**A screen of crystals of space group Cmme by formation energy**

Among 12 crystals of space group Cmme, we look for one with a formation energy of -0.3584 eV/atom, within 0.0200 eV/atom, calculating each candidate separately with r2SCAN in GPAW. Below, the volume per atom of each candidate is given as found in earlier calculations.

```
candidate  volume per atom (Å³)
ZrMoSi4                  15.010
TiMo                     16.252
NbW                      16.855
Hf4CN2                   13.611
Zn3AsP                   18.925
HfMoSi4                  14.781
NbMoSi4                  14.041
AgMo                     16.538
WMoSi4                   13.455
NbMo                     16.745
TaW                      16.930
WMo                      15.832
```

Among crystals of space group Cmme, a larger volume per atom mostly goes with a higher formation energy, according to earlier results. The search uses this to choose the next candidate.

The first candidate is NbMo, and its formation energy comes out as -0.0616 eV/atom. This is too high, so a crystal with a smaller volume per atom is tried next: ZrMoSi4, whose volume per atom is 15.010 Å³. It gives -0.3474 eV/atom. That matches the target of -0.3584 eV/atom, so this is the crystal that was sought.